For SnPbO3 (I4/mcm), a strain normal to the plane of 1.270 % is wanted, within 0.100 %. The biaxial strain in the (001) plane that gives it is found from r2SCAN calculations in VASP. Only the settings -1.5, -0.75, +0.75 and +1.5 % are available for runs.

A first run at +0.75 % gives -0.600 %.
The present value is too low. The side to search is set by a known relation: a crystal that is stretched in a plane usually gets thinner across it. Accordingly -1.5 % is used. It yields 1.325 %.
This lies within the tolerance of the target. The search is finished after two runs.
The exact target, 1.270 %, is expected at about -1.436 % by interpolation between the runs.